At which pressure does the lattice parameter a of ZrSiO4 (I4_1/amd) come to 6.5407 Å, give or take 0.0100 Å? We answer this with PBEsol runs in VASP. The available settings are limited to 0, 5, 10 and 20 GPa, and the answer must be sought among these.

At 0 GPa the first run comes out at 6.6180 Å. With the value too high and knowing that pressure usually shortens the lattice parameters, we step over to 10 GPa. That run gives 6.5145 Å. The target lies between the results at 0 GPa and 10 GPa, so next we tried 5 GPa, in between. It gives 6.5628 Å. This search ends without a match. The target, 6.5407 Å, lies between the results of the neighbouring settings 5 GPa and 10 GPa, and neither is close enough. 5 GPa comes nearest, giving 6.5628 Å. A linear estimate puts 6.5407 Å at roughly 7.3 GPa.